Young's modulus among crystals that contain aluminium

Which of these 13 crystals that contain aluminium has a Young's modulus of 98 GPa, within 6 GPa? Each candidate is calculated in turn, with PET-OMat-S in UPET. Earlier calculations give the formation energy of each candidate:

```
candidate   structure  formation energy (eV/atom)
AlGa4As5          I-4                     -0.3602
AlCoAg2          R-3m                      0.2187
Al5Sb3As2         R3m                     -0.2455
Al2PN            Ima2                     -0.7263
Al2NiRh          C2/m                     -0.5706
AlGa4As3P2      I-4m2                     -0.3888
AlPt        CsCl type                     -0.9385
Al3Cu2Ag           C2                     -0.0687
AlGa5As2P4         Cm                     -0.4148
Al2GaP2N           Cm                     -0.6141
Hf4AlInC2       P-6m2                     -0.7380
AlAuTe2          P3m1                     -0.2178
TaMnAlRh        F-43m                     -0.5713
```

Earlier data on crystals that contain aluminium help here. Those with a higher formation energy tend to have a lower Young's modulus. So the formation energy points to the next candidate. The first candidate is AlCoAg2. Its Young's modulus comes out at 85 GPa. The last result is too low. So a crystal with a lower formation energy is next: Al3Cu2Ag, with -0.0687 eV/atom. It gives 79 GPa. The result for Al3Cu2Ag moved away from the target. This goes against the rule of thumb. So the formation energy is not all that counts. The search goes on. Since the result is too low, the next candidate has a lower formation energy. This is AlAuTe2, with -0.2178 eV/atom. Its result: 27 GPa. AlAuTe2 breaks the rule of thumb. Its result lies further from the target. Other factors besides the formation energy matter. The search continues. Since the result is too low, the next candidate has a lower formation energy. This is Al2NiRh, with -0.5706 eV/atom. Its result: 132 GPa. A straight line through the last two results puts the target at a formation energy of about -0.4564 eV/atom. Of the candidates left, AlGa5As2P4 comes nearest, at -0.4148 eV/atom. It gives 112 GPa. The last two results define a straight line. It meets the target near a formation energy of -0.3057 eV/atom. Closest left: AlGa4As5, at -0.3602 eV/atom, giving 97 GPa. The result is within the tolerance. The search ends with this crystal.